The question here is at which strain along [0001] under uniaxial stress the volume per atom of SiC (R3m) reaches 10.25 Å³, within 0.02 Å³. We answer it with r2SCAN calculations in the unnamed code. The available settings are -2, -1, 0, +1 and +2 %, and no others can be run.

The first run, at 0 %, gives 10.33 Å³.

We know that stretching a crystal usually gives it more volume. With the current value too high, that points toward -1 %, which comes out at 10.25 Å³.

The target of 10.25 Å³ is met within the tolerance, and the search ends here.